**Finding a crystal with a target bulk modulus among crystals that contain hafnium**

Among 12 crystals that contain hafnium, we look for one whose bulk modulus comes to 256.7 GPa, with a tolerance of 8.0 GPa. We compute the bulk modulus candidate by candidate, using PET-OMAD-S in UPET 0.3.1.

The table below lists the formation energy for each candidate, taken from earlier calculations.

<table>
<tr><th>candidate</th><th>formation energy (eV/atom)</th></tr>
<tr><td>HfTaV2N4 (P3m1)</td><td>−1.3670</td></tr>
<tr><td>HfTi2C2N (P-3m1)</td><td>−1.2947</td></tr>
<tr><td>HfSi4GeN8 (R3m)</td><td>−0.9362</td></tr>
<tr><td>HfTa2Nb2C5 (Imm2)</td><td>−0.7528</td></tr>
<tr><td>Hf3AlB8 (P6/mmm)</td><td>−0.7701</td></tr>
<tr><td>HfZnAu2 (Heusler)</td><td>−0.4683</td></tr>
<tr><td>HfTiWN3 (P3m1)</td><td>−1.2806</td></tr>
<tr><td>Hf2SiGe (Pmmm)</td><td>−0.5291</td></tr>
<tr><td>HfGeSnC (P3m1)</td><td>0.3976</td></tr>
<tr><td>HfMoAs2 (Imm2)</td><td>−0.6624</td></tr>
<tr><td>ZrHfWC3 (P3m1)</td><td>−0.6723</td></tr>
<tr><td>MgHfBi2 (R-3m)</td><td>−0.1278</td></tr>
</table>

Earlier results show a trend for crystals that contain hafnium. When their formation energy is higher, their bulk modulus is mostly lower, so I let this guide the choice. For the first candidate, Hf2SiGe, we obtain 124.1 GPa. The value falls short of the target. We therefore try HfTaV2N4, which has a lower formation energy of −1.3670 eV/atom, and obtain 294.1 GPa. We fit a straight line to the last two results and obtain a formation energy of about −1.1827 eV/atom for the target. The closest remaining candidate, HfTiWN3 with −1.2806 eV/atom, gives 288.8 GPa. To bring the result down, we look for a crystal with a higher formation energy. HfSi4GeN8, at −0.9362 eV/atom, gives 256.0 GPa. That is close enough to 256.7 GPa, and the search ends with this crystal.